The goal is the pressure that brings the volume per atom of Pd8SiGe3 (Pmm2) to 13.90 Å³, with a tolerance of 0.05 Å³. The runs use PBEsol in VASP 6.6.1. Our setup supports runs at 0, 4, 8 and 16 GPa only.

A first run at 16 GPa returns 13.42 Å³.

Because pressure lowers the volume per atom, a result that is too low points to 8 GPa as the next setting. That run gives 13.87 Å³. This value falls within the tolerance, and the search concludes.